We want to know at which shear strain between [1-100] and [11-20] the mean nearest-neighbour distance of TiAs (P6_3/mmc) reaches 2.5360 Å, within 0.0006 Å. We answer this with PBEsol calculations in Quantum ESPRESSO. Runs are available at 0, +1.5, +3 and +4.5 % and at no other settings.

A first calculation at +1.5 % returns 2.5317 Å. This is too low. With a single run we cannot tell which direction to move, so a second run is made at +4.5 %. It gives 2.5232 Å.

A straight line through the last two runs reaches the target at about 0.0 %. The nearest available setting is 0 %, which gives 2.5360 Å. With this result inside the tolerance, we stop after three runs.